**Dependence of the volume per atom of SmHfSi (I4/mmm) on the pressure**

I looked for the pressure at which the volume per atom of SmHfSi (I4/mmm) reaches 22.9 Å³, within 0.1 Å³, by calculating it with PBE in the unnamed code. Only 0, 2, 3 and 4 GPa can be used as settings.

At 0 GPa, the first calculation yields 23.9 Å³. I found the value to be too high. As pressure lowers the volume per atom, the next setting to try was 3 GPa, and it gave 22.9 Å³. The value is within the tolerance, so the search was complete after two runs.